Density of Pb4TeSe2S (C2/m) as a function of strain along [010] under uniaxial stress

This section describes a search for the strain along [010] under uniaxial stress that brings the density of Pb4TeSe2S (C2/m) to 8.244 g/cm³, within a tolerance of 0.004 g/cm³. All runs used PBEsol in Quantum ESPRESSO 7.5. Only the settings -1, 0, +1 and +2 % are accessible in these calculations.

A first run at +2 % gives 8.215 g/cm³. Our value is too low. We know that stretching a crystal usually lowers its density, so the next setting to try is +1 %, and it yields 8.242 g/cm³. The result falls within the tolerance, which completes the search after two runs.